Determination of the strain along [0001] under uniaxial stress at which HfB2 (P6/mmm) attains a target density

The question addressed was at which strain along [0001] under uniaxial stress the density of HfB2 (P6/mmm) attains 11.32 g/cm³, within 0.01 g/cm³. It was answered by PBEsol calculations performed with VASP. The accessible settings are restricted to 0, +1, +2 and +3 %, and no runs are possible at any other value.

The search was started at +2 %. The result was 11.24 g/cm³.

So far the result is too low. It is known that stretching a crystal usually lowers its density. Accordingly, +1 % is chosen as the next setting, and 11.31 g/cm³ is obtained. The tolerance is met, and the search is concluded with two runs in total.